## Mean nearest-neighbour distance of ZnO (zinc blende) as a function of share of Zn replaced by Mg

At which share of Zn replaced by Mg does the mean nearest-neighbour distance of ZnO (zinc blende) reach 1.9685 Å, to within 0.0007 Å? Calculations with rigid-ion Morse in LAMMPS answer this. Calculations are limited to 0, 25, 50, 75 and 100 %.

At 75 %, the first calculation gives 1.9740 Å.

The value is above the target. With only one run the direction is unclear, so 50 % is tried next, giving 1.9706 Å.

A straight line through the two latest points meets the target at roughly 35 %. Next is 25 %, the nearest available, giving 1.9670 Å.

The search ends without a match. 25 % and 50 % are neighbours among the available settings, and their results bracket 1.9685 Å, yet both fall outside the tolerance. The closer one is 25 %, with 1.9670 Å. Linear interpolation puts the target at about 35 %.